Our target is a density of 12.59 g/cm³ for ZrTiTa2Ir4Si4 (Pm), within 0.02 g/cm³. We vary the biaxial strain in the (001) plane and calculate each setting with PBE in VASP. We restrict the search to -3, -2, -1 and 0 %, since the setup allows runs at these settings only.

At −2 %, the first calculation yields 12.90 g/cm³. The result so far is too high. Since stretching a crystal usually lowers its density, the search moves to −1 %, which gives 12.75 g/cm³. A straight line through the last two runs reaches the target at about +0.1 %. The nearest available setting is 0 %, and it gives 12.59 g/cm³. The value is close enough to 12.59 g/cm³, so no further runs follow.